The task is to pick out, from 10 crystals of space group I-42m that contain lead, one with a lattice parameter a of 6.29 Å within 0.02 Å. The candidates are calculated singly with r2SCAN in the unnamed code. The table gives the known mean atomic mass of each candidate.

| candidate | mean atomic mass (u) |
|---|---|
| BaZr2PbO6 | 62.30 |
| Ga4Sn3Pb | 105.28 |
| Ge4SnPb3 | 128.85 |
| SrHf2PbO6 | 74.78 |
| KPb2BiO6 | 75.85 |
| CaZr2PbO6 | 52.57 |
| Cu2HgPbTe4 | 130.66 |
| SrZr2PbO6 | 57.33 |
| SrNb2PbO6 | 57.66 |
| SrSn2PbO6 | 62.82 |

Among crystals of space group I-42m that contain lead, a higher mean atomic mass has mostly gone with a larger lattice parameter a in earlier results, so that is our guide here.

1. We began with SrNb2PbO6, whose lattice parameter a comes out at 5.70 Å.
2. Too low. Going to a higher mean atomic mass, we tried KPb2BiO6 (75.85 u) and got 5.85 Å.
3. Drawing a straight line through the two latest results, the target should sit at a mean atomic mass of roughly 129.21 u. Among those left, Ge4SnPb3 is nearest at 128.85 u. Its result is 6.29 Å.

This crystal meets the target of 6.29 Å, which completes the search.